A crystal with the wanted elastic constant C11 among crystals of three elements

The task here is to pick out, from 8 crystals of three elements, one with an elastic constant C11 of 243 GPa to within 6 GPa. The elastic constant C11 is calculated one crystal after another, using PET-OMAD-S in UPET 0.3.1. The table lists the mean nearest-neighbour distance of each candidate, known from previous calculations.

```
candidate     structure  mean nearest-neighbour distance (Å)
TiPtSn     half-Heusler                                2.664
SiSn2C5             R3m                                1.762
Hf2AgN3            R-3m                                2.117
ScTi6V            P-6m2                                2.831
TaNb4P5           P-6m2                                2.523
MgSnO3              R-3                                2.044
LaScSn           I4/mmm                                3.132
TiHgPd2         Heusler                                2.748
```

Earlier results for crystals of three elements show that those with a larger mean nearest-neighbour distance mostly have a lower elastic constant C11. That guides which candidate to try. The first run is for MgSnO3: 283 GPa. The result is above the target, so the next candidate should have a larger mean nearest-neighbour distance. Hf2AgN3 has 2.117 Å and comes out at 316 GPa. Against the rule of thumb, Hf2AgN3 moved away from the target. Mean nearest-neighbour distance is a guide, not the whole story. Since the result is too high, the next candidate should have a larger mean nearest-neighbour distance. TiPtSn, at 2.664 Å, gives 203 GPa. The last two results, joined by a straight line, point to a mean nearest-neighbour distance of about 2.470 Å. Among the candidates left, TaNb4P5 is nearest, with 2.523 Å, and gives 244 GPa. So this crystal is the one, and no further candidates need checking.